At which biaxial strain in the (110) plane does the band gap of Sc2CuAgCl8 (P-4) come to 2.132 eV, within 0.006 eV? Calculations with PBEsol in Quantum ESPRESSO answer this. The available settings are limited to 0, +1.5, +3 and +4.5 %, and no runs are possible between or beyond them.

At 0 %, the first calculation gives 2.184 eV. The starting setting sat at the edge of what is available, and the value it produced is too high. That leaves only settings on one side. Running +3 % next gives 2.130 eV. That result is close enough to 2.132 eV, and the search stops.